For HfO2 (P2_1/c), which thickness of a film with (001) faces gives a band gap of 4.06 eV within 0.01 eV? Calculations with LDA in VASP answer this. Geometry relaxation was done with a different method, r2SCAN, before these calculations. Results can be obtained only for 5.2, 7.9, 10.5 and 13.1 Å.

Run 1 at 5.2 Å gives 4.14 eV. Run one was made at an extreme setting and came out too high. That leaves settings on one side only. 7.9 Å is next, with a result of 4.08 eV.

Still short of the target. We continue in the same direction to 10.5 Å and get 4.06 eV. The target was 4.06 eV. This result is within the tolerance, so the search stops.